The change in volume per atom of Au (fcc) versus the pressure, and where it meets the target

To find the pressure at which the change in volume per atom of Au (fcc) comes to −2.50 % (within 0.10 %), I ran EAM calculations in LAMMPS. The available runs are at 1.5, 3, 4.5 and 6 GPa, and computing at any other setting was not possible.

A first run at 1.5 GPa yields −0.87 %.

With the first run at the end of the range already too high, the search could only move one way. Running 4.5 GPa gave −2.49 %. That is within tolerance of the target, so the search stops here.